### Screening crystals of space group Pm that contain carbon by lattice parameter b

The aim is to find, among 10 crystals of space group Pm that contain carbon, one with a lattice parameter b of 4.02 Å, within 0.04 Å. Candidates are calculated one by one with LDA in CP2K 2026.2.

For every candidate the mean atomic mass is known in advance:

| candidate | mean atomic mass (u) |
|---|---|
| Si3GeSnC3 | 39 |
| Si3Ge8Sn6C3 | 71 |
| Si5Ge8Sn6C | 72 |
| Si3Ge2SnC2 | 47 |
| Si5Ge3C4 | 34 |
| Si3Sn2C3 | 45 |
| Si3SnPbC3 | 56 |
| Si6GeC | 32 |
| Ge12SnC3 | 64 |
| Si7SnC8 | 26 |

Earlier results for crystals of space group Pm that contain carbon show that those with a higher mean atomic mass mostly have a larger lattice parameter b. This guides the choice of candidate.

1. Starting with Si3SnPbC3 gives 3.19 Å.
2. That is too low, so the next candidate has a higher mean atomic mass: Si5Ge8Sn6C, at 72 u. It gives 4.02 Å.

A match. Search finished after two runs.